At which biaxial strain in the (110) plane does the volume per atom of ZnCdTe2 (P-4m2) come to 31.79 Å³, within 0.05 Å³? This is determined with PBE+D3(BJ) in VASP 6.6.1. Computations were restricted to -2.4, -1.2, 0, +1.2 and +2.4 %.

We start at 0 %, which gives 31.32 Å³. The value so far is too low. Since stretching a crystal usually gives it more volume, the next setting is +1.2 %, which gives 31.57 Å³. A linear estimate from the last two runs puts the target at about +2.3 %. The nearest setting available is +2.4 %, which gives 31.79 Å³. The target of 31.79 Å³ is thus met within tolerance, after three runs.